Which of 10 crystals of space group I-42d that contain arsenic has a Grüneisen parameter of 0.385, within 0.010? The candidates are calculated one by one with PBEsol in VASP 6.6.1.

The shear modulus of each candidate is known from earlier calculations and is listed below.

| candidate | shear modulus (GPa) |
|---|---|
| ZnSnAs2 | 32.0 |
| Ga2AsP | 48.1 |
| In2AsP | 29.2 |
| ZnSiAs2 | 44.3 |
| Al2AsP | 42.5 |
| CdSiAs2 | 32.2 |
| MgSiAs2 | 27.0 |
| MgGeAs2 | 24.9 |
| GaAlAs2 | 41.1 |
| ZnGeAs2 | 40.0 |

In earlier results for crystals of space group I-42d that contain arsenic, the shear modulus and the Grüneisen parameter mostly rise together: a higher shear modulus goes with a larger Grüneisen parameter. This is used to select candidates. The first candidate is ZnSnAs2, whose Grüneisen parameter comes out as 0.659. Since the value is too high, a candidate with a lower shear modulus follows, namely MgGeAs2 with 24.9 GPa. The calculation gives 0.385. MgGeAs2 meets the target with 0.385, after two runs.